Calculations with WC in GPAW 26.7.0 are used to search 8 crystals with the zinc-blende structure for one whose elastic constant C12 comes to 81.1 GPa, allowing a deviation of 0.6 GPa, with one candidate calculated at a time.

Earlier calculations have already provided the mean nearest-neighbour distance for every candidate, and these values are collected below.

| candidate | mean nearest-neighbour distance (Å) |
|---|---|
| MgSe | 2.57 |
| HgTe | 2.82 |
| GeSn | 2.65 |
| MgTe | 2.79 |
| InAs | 2.63 |
| MgS | 2.45 |
| ZnTe | 2.62 |
| BP | 1.96 |

Earlier results for crystals with the zinc-blende structure show that those with a larger mean nearest-neighbour distance mostly have a lower elastic constant C12, and this trend guides the choice of candidates. The first crystal calculated is ZnTe, which gives 40.6 GPa. Because the value is below the target, BP is tried next, since its mean nearest-neighbour distance of 1.96 Å is smaller. It returns 81.2 GPa. The search therefore ends with this crystal, which matches the target of 81.1 GPa after two runs.